### Finding the pressure that sets the minimum direct gap of KLiTa2O6 (R32)

For KLiTa2O6 (R32), the pressure is varied until the minimum direct gap lies within 0.010 eV of 4.503 eV. The minimum direct gap at each setting is calculated with HSE06@PBE in GPAW. The geometries come from a prior relaxation with PBEsol. Runs are available only at 0, 2, 4 and 8 GPa.

The first run, at 2 GPa, gives 4.451 eV. The value falls short of the target. With a single point the direction is unknown, so the next run is at 4 GPa, giving 4.506 eV. This is within the tolerance, and the search ends.